Using PBEsol in VASP, the density is calculated candidate by candidate until one of the 11 crystals that contain silver comes within 0.30 g/cm³ of 10.35 g/cm³. The mean atomic mass is already known for every candidate and is listed below.

| candidate | mean atomic mass (u) |
|---|---|
| SrAgSCl (P4/nmm) | 66 |
| VAg8 (I4/mmm) | 102 |
| FeNiAgPb (P4mm) | 107 |
| AlAgSiTe2Se2 (C2) | 82 |
| La2ZnAg2Sn (Pc) | 113 |
| Cu3Ag2AuSn2 (Pm) | 105 |
| AgCl (CsCl type) | 72 |
| Zn2GaAgS4 (Pmn2_1) | 55 |
| Ag2GeS3 (Cmc2_1) | 64 |
| Ta5Ag3 (C2/m) | 154 |
| Ag3Au (P4/mmm) | 130 |

The choice of candidates follows a pattern seen in earlier results for crystals that contain silver: a higher mean atomic mass mostly comes with a higher density. First in line is Zn2GaAgS4, with a density of 4.51 g/cm³. With the result too low, Cu3Ag2AuSn2 follows, having a higher mean atomic mass of 105 u. It gives 10.82 g/cm³. Following a straight line through the previous two results, a mean atomic mass of about 101 u should hit the target. The candidate nearest to that is VAg8 (102 u), giving 10.19 g/cm³. This is the crystal that was looked for, so the search ends here.